Determination of the biaxial strain in the (110) plane that yields a target volume per atom in Zr3VC4 (Pm-3m)

The aim is to identify the biaxial strain in the (110) plane for which Zr3VC4 (Pm-3m) exhibits a volume per atom of 11.48 Å³ within 0.03 Å³. The calculations employ PBEsol as implemented in Quantum ESPRESSO. In the present work, only the settings -2, -1, 0, +1 and +2 % were accessible to calculation.

At 0 %, the first result is 11.80 Å³. The current value is too high. As stretching a crystal usually gives it more volume, the appropriate next setting is -2 %, for which the calculation returned 11.46 Å³. This falls within the tolerance, and the search is accordingly concluded. Between the runs, a value of exactly 11.48 Å³ is expected near -1.88 %.